## How to search crystals with the cubic Laves structure for a target elastic constant C11

Which of these 12 crystals with the cubic Laves structure has an elastic constant C11 of 268.77 GPa, to within 8.00 GPa? To find out, we calculate the elastic constant C11 for one candidate at a time, using PET-OMAD-S in UPET 0.3.1.

Earlier calculations give us the volume per atom of every candidate. These values are collected in the following table.

```
candidate,volume per atom (Å³)
CsSb2,32.825
LaAl2,21.551
KBi2,35.055
MgZn2,15.882
ScPt2,17.028
ZrMo2,17.790
ScAl2,17.762
RbBi2,35.899
KSb2,30.829
CaIr2,17.465
BaPd2,20.741
YAl2,19.770
```

Among crystals with the cubic Laves structure, a larger volume per atom mostly goes together with a lower elastic constant C11, as earlier results show. This gives us a useful hint for choosing the next candidate. Our first choice is LaAl2, and the calculation gives 122.19 GPa. Too low. So the next pick has a smaller volume per atom. ScPt2, with 17.028 Å³, gives 270.51 GPa. This lies close enough to 268.77 GPa, so the search ends with this crystal after two runs.